Calculations with PET-OMat-S in UPET 0.3.1, done one candidate at a time, were used to find which of 11 crystals of three elements has a maximum zone-centre phonon frequency without LO shift of 310 cm⁻¹, within 20 cm⁻¹.

Earlier calculations give the following bulk moduli for the candidates:

```
candidate	bulk modulus (GPa)
NiPtGe (Pm)	149.7
Hf2RuN3 (I4/mmm)	245.0
GaIn2As3 (I-4m2)	51.5
Al3CoIr4 (P3m1)	219.3
Mn2SiGe (P2_1)	110.5
NaZnP (half-Heusler)	46.6
HfNiPb (half-Heusler)	118.7
LiCdSb (P6_3mc)	26.8
Zn7Se3S4 (R3m)	62.4
TaCu3Se4 (I-42m)	64.8
WMoC (I4_1md)	267.4
```

In crystals of three elements, the bulk modulus and maximum zone-centre phonon frequency without LO shift have mostly moved together in earlier results: a higher bulk modulus, a higher maximum zone-centre phonon frequency without LO shift. That is used to pick the next candidate. The first run, for Al3CoIr4, gives 381 cm⁻¹. Too high. Moving to a lower bulk modulus, I ran NiPtGe (bulk modulus 149.7 GPa) and got 294 cm⁻¹. NiPtGe is on target at 294 cm⁻¹. That took two runs.